## Searching crystals that contain lead for a target formation energy

The question is which of 14 crystals that contain lead reaches a formation energy of −0.4312 eV/atom, within 0.1000 eV/atom. I compute the candidates one by one with SCAN in VASP 6.6.1. Below, the candidates are listed with their known mean atomic mass.

```
candidate            mean atomic mass (u)
Cu2PbO2 (C2/c)                         73
GePbO4 (Cmmm)                          57
Cs2Pb2IBr5 (I4/mmm)                   121
Cs2Pb2I5Br (I4/mmm)                   139
GaPb (I-4m2)                          138
Al2PbTe4 (I422)                       110
GePb2C (P3m1)                         125
BaHf2PbO6 (Pmm2)                       80
Rb2PbCl6 (Fm-3m)                       66
SiPbO4 (Cmmm)                          50
Cs2PbPBr (Cmmm)                       117
CaHfPb2O6 (P4mm)                       73
Rb2PbPBr (Cmmm)                        98
Ge9Pb (Imm2)                           86
```

Among crystals that contain lead, those with a higher mean atomic mass have mostly shown a higher formation energy in earlier results. I relied on this when selecting candidates.

1. Starting with Rb2PbPBr, I obtain a formation energy of −0.7114 eV/atom.
2. That is too low, so I take a crystal with a higher mean atomic mass next: Al2PbTe4, with 110 u. It gives −0.4355 eV/atom.

So this crystal is the one I was looking for, found after two runs.